At what thickness of a hydrogen-capped film with (111) faces is the electron affinity of Si (diamond) equal to 3.66 eV, within 0.02 eV? We settle this with PBEsol calculations in GPAW. The structures used here had already been relaxed with PBE. Only the settings 6.3, 9.5, 12.6 and 15.8 Å can actually be computed here.

At 15.8 Å, the first result is 3.70 eV.

We started at the edge of the range and landed too high. From here the search can only go one way, so we try 9.5 Å. This gives 3.57 eV.

The runs at 9.5 Å and 15.8 Å fall on either side of the target. A run at 12.6 Å, in between, gives 3.66 eV.

That meets the target, so we stop after three runs.